At which number of layers does WS2 (P6_3/mmc) attain an ionisation energy of 5.402 eV, within a tolerance of 0.020 eV? Calculations with r2SCAN+rVV10 in VASP 6.6.1 are used to answer this. The atomic positions and cell parameters were fixed at the result of a preceding relaxation with rev-vdW-DF2. Calculations are available only at the following settings: 1, 2, 3 and 4 layers.

The search begins at 1 layer, where the result is 5.897 eV. At the extreme setting used first, the computed value is too high. The remaining settings lie on a single side, and 2 layers is taken next. It gives 5.533 eV. The direction of the last step was correct, though the target was not yet reached. A run at 3 layers, further along, yields 5.403 eV. The result matches the target within the tolerance, and the workflow stops after three runs.